Setting the volume per atom of Si2GeN4 (Pm) by varying the share of Si replaced by Hf

To find out at which share of Si replaced by Hf the volume per atom of Si2GeN4 (Pm) equals 13.0 Å³ to within 0.2 Å³, a series of PET-OMAD-S calculations was run in UPET 0.3.1. Only the settings 0, 25, 50, 75 and 100 % were available for the runs.

The search begins at 0 %, where the result is 11.1 Å³. A value below the target was obtained in the first run, which used a setting at one end of the range. The search is therefore continued on the one remaining side, with 50 %. The result is 12.9 Å³. This value is sufficiently close to the target, and so no further runs were needed.